This entry tracks a search for the strain along [110] under uniaxial stress that brings the uniaxial stress of MgZnCl4 (P-4m2) to 0.32 GPa, within 0.03 GPa, using r2SCAN+D3(BJ) calculations in VASP 6.6.1. Bear in mind that we can only look at -2, -1, +1 and +2 %, since those are the settings for which runs can be done here.

Starting from +1 %, the first result is 0.15 GPa.

The value so far is too low. Since more stretching needs more tensile stress, the next setting to try is +2 %, which gives 0.32 GPa. The search is finished: the result lies within the tolerance, reached in two runs.